Which of 15 crystals of space group P6_3/mmc that contain oxygen has a band gap of 2.7 eV, within 0.1 eV? We calculate the band gap for one candidate at a time, with HSE06 in VASP 6.6.1.

For each candidate, earlier calculations provide the mean nearest-neighbour distance. The following table collects them.

| candidate | mean nearest-neighbour distance (Å) |
|---|---|
| NaTaO2 | 2.1874 |
| InAgO2 | 2.1083 |
| SiO2 | 1.6013 |
| KTaO2 | 2.2651 |
| LaAgO2 | 2.1422 |
| YAgO2 | 2.1142 |
| CdO | 2.2369 |
| LiTaO2 | 2.1138 |
| AlCuO2 | 1.8761 |
| ZnO | 1.9839 |
| TiO2 | 1.8010 |
| LaCuO2 | 1.9711 |
| YCuO2 | 1.9383 |
| ScAgO2 | 2.0866 |
| LiLaO2 | 1.9421 |

Earlier results hold a useful hint for crystals of space group P6_3/mmc that contain oxygen. Those with a larger mean nearest-neighbour distance tend to have a smaller band gap. So the mean nearest-neighbour distance guides the search. Our first choice is InAgO2. The calculated band gap is 1.7 eV. This lies below the target. So we move to a smaller mean nearest-neighbour distance. ZnO has 1.9839 Å and gives 2.6 eV. This crystal meets the target of 2.7 eV. The search ends after two runs.